Adjusting the biaxial strain in the (0001) plane until MoP (WC type) has the required in-plane stress

Which biaxial strain in the (0001) plane puts the in-plane stress of MoP (WC type) at 2.349 GPa, within 0.400 GPa? Calculations with SevenNet-0 in SevenNet 0.13.0 settle it. Runs are only available at -2, -1, +1 and +2 %.

I started at -1 % and got -2.296 GPa. So far the result is too low. Because more stretching needs more tensile stress, the setting moves to +2 %, which gives 4.078 GPa. Drawing a straight line through the last two results gives about +1.2 %. At +1 %, the closest setting, the result is 2.086 GPa. That is within the tolerance, so the search stops here.